**Tuning the lattice parameter a of Zn3Cd2SeS4 (R3m) by varying the pressure**

We sought the pressure at which the lattice parameter a of Zn3Cd2SeS4 (R3m) reaches 3.9407 Å, within 0.0010 Å. The lattice parameter a was calculated with WC in SIESTA 5.4.2. Only 0, 0.5, 1 and 1.5 GPa are available as settings for the runs.

At 1 GPa, the result is 3.9234 Å. The current result is too low. Because pressure usually shortens the lattice parameters, the search moved to 0.5 GPa, which gave 3.9322 Å.

A straight line through the last two runs points to about 0.02 GPa. The run at 0 GPa, the nearest setting, gives 3.9413 Å. The target was 3.9407 Å, and this result is within the tolerance. The search ended after three runs.

We list the runs in the table below. They appear in the order in which they were made.

| pressure (GPa) | a (Å) |
|---|---|
| 1 | 3.9234 |
| 0.5 | 3.9322 |
| 0 | 3.9413 |